We search 11 crystals of space group P4/mmm for a bulk modulus of 324.8 GPa within 10.0 GPa, running MACE-MPA-0 in MACE for one candidate after another.

Previous calculations provide the volume per atom of every candidate, as listed below.

\begin{tabular}{lr}
\hline
candidate & volume per atom (Å³) \\
\hline
CrMoC2 & 9.433 \\
Ba2CaPbO & 30.894 \\
Mn2Zn3Ni & 13.059 \\
Cu5Ag & 13.077 \\
YPbPTe & 28.926 \\
ScNbC2 & 11.932 \\
La2InCu & 27.521 \\
ZnInPt6 & 15.913 \\
Sc2PtIr & 17.319 \\
Zn2Co6BN & 10.700 \\
Co3Pt2W5 & 14.066 \\
\hline
\end{tabular}

Among crystals of space group P4/mmm, a larger volume per atom has mostly gone with a lower bulk modulus in earlier results. The search uses this to pick candidates. For Ba2CaPbO, the first candidate, the calculated bulk modulus is 39.2 GPa. The result is below the target. We move to a smaller volume per atom and try CrMoC2 (9.433 Å³), which gives 324.1 GPa. This crystal meets the target of 324.8 GPa within tolerance, so the search stops.